We want the change in volume per atom of In4NiCu7 (P-3m1) to come to −2.72 %, give or take 0.30 %, and we look for the pressure that does this. Each run is a PBEsol calculation in VASP 6.6.1. We can only run the calculation at the following settings: 4, 8, 12 and 16 GPa.

The starting run at 12 GPa comes out at −7.51 %. Too low. With only one point we do not yet know which way to move, so we run at 16 GPa and get −9.42 %. A linear estimate from the last two runs puts the target near 2.0 GPa. We run at 4 GPa, the closest available setting, and get −2.88 %. This is close enough to −2.72 %, so the search is complete after three runs.